## Searching among crystals of space group I-42m for a given band gap

Here we search 9 crystals of space group I-42m for a band gap of 1.323 eV, allowing 0.200 eV either way. Every calculation is an HSE06@PBE run in GPAW, made for one candidate before moving on. Before these calculations were made, each structure was relaxed using PBEsol. We start from the following table, which gives the known mean atomic mass of each candidate.

```
candidate,mean atomic mass (u)
Ba6SiSnO10,62.82
KNa2SbS4,41.88
Rb3TaO8,47.11
Zn2InAgTe4,107.98
Li3PS4,22.50
K3TaO8,35.52
AlGa2InAs4,72.62
Cs3TaO8,58.97
CsKY2Cd2N4,63.07
```

Earlier results for crystals of space group I-42m show that those with a higher mean atomic mass mostly have a smaller band gap. We use this to guide the choice.

1. We begin with Li3PS4, and its band gap is found to be 4.007 eV.
2. To bring the value down, we move to Cs3TaO8, whose mean atomic mass of 58.97 u is higher. Its result is 5.585 eV.
3. The result for Cs3TaO8 moved away from the target, against the rule of thumb, so the mean atomic mass is not all that counts. The search goes on. Since the value is too high, we choose Zn2InAgTe4, with a higher mean atomic mass of 107.98 u, and obtain 1.415 eV.

So this is the crystal we were seeking, and no further candidates need be examined.